We seek the pressure for which the entropy at 298 K of CsF (rock salt) equals 43.19 J/(K·mol of atoms) within 0.20 J/(K·mol of atoms). The calculations are done with PBEsol using Quantum ESPRESSO. Only the settings 0, 1, 2 and 3 GPa were available for the runs.

We begin at 0 GPa. The result is 46.70 J/(K·mol of atoms). Since the first setting lies at one end of the range, a result that is too high leaves only one side open. The search moves to 2 GPa. This run gives 44.11 J/(K·mol of atoms). Fitting a straight line to the last two runs points to about 2.7 GPa. We take 3 GPa as the nearest option. The result is 43.22 J/(K·mol of atoms). With 43.22 J/(K·mol of atoms) at 3 GPa, the target is met. Three runs were needed in all.